We want a crystal with a minimum direct gap of 1.7 eV, to within 0.2 eV, from a list of 12 crystals that contain sulfur. The calculations, with r2SCAN in the unnamed plane-wave code, go one candidate at a time. The mean atomic mass of every candidate is already known and is listed in the table below.

| candidate | structure | mean atomic mass (u) |
|---|---|---|
| FeS2 | Pnnm | 39.99 |
| KTlS2O8 | R32 | 36.30 |
| Cu2ZnSnS4 | I-4 | 54.93 |
| PbS | rock salt | 119.63 |
| ZnS | wurtzite | 48.72 |
| PbS | P6_3/mmc | 119.63 |
| RbScS2O8 | P-3m1 | 26.88 |
| SiS2 | I-42d | 30.74 |
| ZrS2 | fluorite | 51.78 |
| Ga2S3 | P-3m1 | 47.13 |
| SiS2 | Ibam | 30.74 |
| MgS | rock salt | 28.18 |

Previous results for crystals that contain sulfur point to a pattern. Those with a higher mean atomic mass tend to have a smaller minimum direct gap, and this pattern steers the search.

Starting with KTlS2O8, we find a minimum direct gap of 2.7 eV. The result is above the target. Turning to a crystal with a higher mean atomic mass, we pick Cu2ZnSnS4 (54.93 u) and get 0.5 eV. Joining the last two results with a straight line points to a mean atomic mass near 44.77 u. The closest remaining candidate is Ga2S3, at 47.13 u, which yields 1.1 eV. A linear estimate from the two latest results suggests a mean atomic mass of roughly 39.33 u. Among those not yet tried, FeS2 is nearest, with 39.99 u. Its result is 1.7 eV. This result is within the tolerance, and so this crystal is the answer to the search.